Using PET-OMat-S in UPET, I calculate the minimum optical phonon frequency of one candidate at a time until one of 9 crystals of space group C2 reaches 87.0 cm⁻¹, within 2.0 cm⁻¹. The table shows the bulk modulus of the candidates, taken from earlier calculations.

| candidate | bulk modulus (GPa) |
|---|---|
| V4Pd5Pt3 | 199.30 |
| Ta2W2MoN5 | 349.85 |
| Zn7Cu3 | 99.02 |
| Zr2Ti2Si5Ge3 | 118.18 |
| Zr4Si7Ge | 117.17 |
| Nb4AsP3 | 177.94 |
| K2Hg3Ge2Se8 | 14.44 |
| Fe5Ni3 | 158.09 |
| Co4SiGe7 | 129.90 |

For crystals of space group C2, earlier results suggest that the minimum optical phonon frequency is mostly higher where the bulk modulus is higher. I let this guide the search. First I calculate Co4SiGe7, which gives 110.2 cm⁻¹. Since the value is too high, I choose a crystal with a lower bulk modulus, namely Zn7Cu3 at 99.02 GPa. Its result is 85.6 cm⁻¹. This crystal meets the requirement, so no further candidates need to be checked.